## The density of crystals that contain niobium and the selection of a candidate

The question here is which of 11 crystals that contain niobium has a density of 9.154 g/cm³, within 0.100 g/cm³. The density is calculated for one candidate at a time with PBEsol in CP2K.

Each candidate's mean atomic mass is known in advance, as the following table shows.

| candidate | structure | mean atomic mass (u) |
|---|---|---|
| NbAlRu2 | P4/mmm | 80.5 |
| NbGaPb2O6 | P4/mmm | 67.3 |
| NbBS4 | I4_1/amd | 38.7 |
| NbVGa2Pb4O12 | I4/mmm | 65.2 |
| NbN | WC type | 53.5 |
| NbMo3 | P2_1/m | 95.2 |
| Nb2AlC | P6_3/mmc | 56.2 |
| TiTaNb2 | Heusler | 103.7 |
| NbInO4 | Pban | 45.3 |
| NbAlCu2 | P4/mmm | 61.7 |
| NbS | WC type | 62.5 |

The choice of the next candidate draws on earlier results for crystals that contain niobium: there, a higher mean atomic mass mostly accompanies a higher density.

With TiTaNb2 as the first candidate, the result is 9.928 g/cm³.

The result is too high, so the next candidate should have a lower mean atomic mass: NbMo3, at 95.2 u, which gives 9.745 g/cm³.

The last two results, joined by a straight line, point to a mean atomic mass of about 67.7 u. With 67.3 u, NbGaPb2O6 comes closest of the remaining candidates. Its result is 8.693 g/cm³.

According to a linear estimate from the last two results, the target lies at a mean atomic mass of about 79.5 u. Among those left, NbAlRu2 is nearest (80.5 u) and gives 9.175 g/cm³.

Here the tolerance is met, and this crystal is the one that was looked for.